### Search for a target density among crystals that contain selenium

Calculations with PBEsol in VASP are used to identify, among 13 crystals that contain selenium, a crystal with a density of 7.2 g/cm³, within 0.1 g/cm³. Candidates are taken one at a time. The candidates and their known mean atomic mass are listed below.

```
candidate      structure  mean atomic mass (u)
Ga4Ag2As2SeS3         C2                 68.30
SnSeO                 Cm                 71.23
MgCdHg2SeS3           Pm                 89.13
RbLaSe2             R-3m                 95.58
VAl4HgSe8          F-43m                 70.80
Mg3Zn2Se2S3          R3m                 45.78
Zn3HgTe2SeS           Cm                 95.37
MgHg2Se3              C2                110.40
ZnCu2SnSe2S2         P-4                 66.66
BiSbTe2Se             C2                132.98
KPt2Se3             R-3m                111.03
Y4AsPSe3           P-6m2                 77.60
Cd3Se2S             P3m1                 87.87
```

Earlier results for crystals that contain selenium show that a higher mean atomic mass mostly goes with a higher density. This tendency guided the choice of candidates. Mg3Zn2Se2S3 is calculated first and gives 3.4 g/cm³. The value falls short of the target. The next candidate therefore has a higher mean atomic mass: BiSbTe2Se, at 132.98 u, which gives 7.2 g/cm³. This crystal is therefore the one sought.